### Target volume per atom of Si3Ge3N8 (R3): search over biaxial strain in the (0001) plane

Runs with PBE in Quantum ESPRESSO 7.5 determine at which biaxial strain in the (0001) plane the volume per atom of Si3Ge3N8 (R3) comes to 10.755 Å³, within 0.020 Å³. The settings open to calculation are -1, -0.5, 0, +0.5 and +1 %, and no others.

First run at +1 %: 10.835 Å³. The current value is too high. It is known that stretching a crystal usually gives it more volume. The next setting is therefore 0 %, giving 10.670 Å³. By a straight line through the last two runs, the target lies near +0.52 %. At +0.5 %, the nearest available setting, the result is 10.752 Å³. That is close enough to the target, so the search stops here.